We calculate the volume per atom of Al3Ga3As2P4 (Pmm2) with PBE in VASP at several values of the strain along [010] under uniaxial stress until it equals 21.875 Å³ within 0.020 Å³. The available settings are -1, 0, +1 and +2 %, and no others.

First, at 0 %, the result is 21.748 Å³.

Stretching a crystal usually gives it more volume. With the value too low, the search moves to +2 %, which gives 21.980 Å³.

The last two runs, joined by a straight line, point to about +1.1 %. At +1 %, the closest available, the result is 21.867 Å³.

This matches 21.875 Å³ within the tolerance. The search ends after three runs.